In this example we search 14 crystals of space group I-4m2 for one with an effective electron mass of 0.353 mₑ, within 0.070 mₑ. Each candidate's effective electron mass is calculated in turn with r2SCAN in VASP.

From earlier calculations we already know the band gap of each candidate:

```
candidate,band gap (eV)
Mg5Se2S3,3.6
Zn2CdS3,2.1
NbAlSiGeO8,3.8
GaIn2As2P,0.5
AlB2PN2,1.4
Mg3Se2S,3.5
KScF4,6.5
Lu2H2C,0.7
ZrHfSiSnO8,4.2
Ga2InAs2P,0.8
Al2BAsP2,1.0
AlGaSbP,0.7
CaMgHN,1.8
Al3Ga2In2As7,1.2
```

We can use earlier results for crystals of space group I-4m2 here: those with a larger band gap mostly have a larger effective electron mass, so this guides the choice.

The search starts with KScF4, for which we obtain 2.826 mₑ. Since the value is too high, we look for a smaller band gap. AlB2PN2 has 1.4 eV, and its result is 0.356 mₑ. That falls within the tolerance, so the search among the crystals is complete.